## Finding the pressure at which Nb2Pb4O9 (P-3m1) reaches a given minimum direct gap

In this exercise, the pressure is varied until the minimum direct gap of Nb2Pb4O9 (P-3m1) equals 2.46 eV within 0.02 eV. The values are calculated with PBE using GPAW. The geometries were not optimized anew: they had been relaxed beforehand with r2SCAN. Runs may be carried out at 0, 2, 4 and 8 GPa, and at no other settings.

The calculation at 0 GPa, our starting point, gives 2.55 eV. The first run was made at the extreme setting, and the value obtained is too high. Only settings on one side remain, so 4 GPa is taken next. It gives 2.39 eV. A linear estimate from the last two results places the target near 2.3 GPa. We therefore run at 2 GPa, the nearest setting available, and obtain 2.47 eV. The result is within the tolerance, so the target of 2.46 eV is met and no further runs are needed.